The task is to find the biaxial strain in the (001) plane at which the density of ZrO2 (P4_2/nmc) reaches 5.925 g/cm³, to within 0.020 g/cm³. Calculations with MACE-MPA-0 in MACE are used to answer it. For this study, calculations are possible at -1.5, 0, +1.5 and +3 % and at no other setting.

Starting at 0 %, the value obtained is 5.799 g/cm³. Because stretching a crystal usually lowers its density, a value that is too low points towards −1.5 %. That setting is run next and yields 5.930 g/cm³. The value falls within tolerance, which concludes the search after two runs. An interpolation between the results places an exact 5.925 g/cm³ at about −1.44 %.